Finding the strain along [0001] under uniaxial stress that gives GaInS2 (P-6m2) a target transverse strain

This workflow searches for the strain along [0001] under uniaxial stress that brings the transverse strain of GaInS2 (P-6m2) to -0.342 % (tolerance 0.040 %). Each run is a PBE+D3 calculation in SIESTA. Calculations can be carried out only at -3, -1.5, +1.5 and +3 %, so any answer is restricted to these settings.

At +1.5 %, the initial run yields -0.182 %.

Because a crystal that is stretched in one direction usually shrinks across it and the current value is too high, the workflow selects +3 % as the next setting. It returns -0.314 %. As this falls within the tolerance, the search is complete after two runs.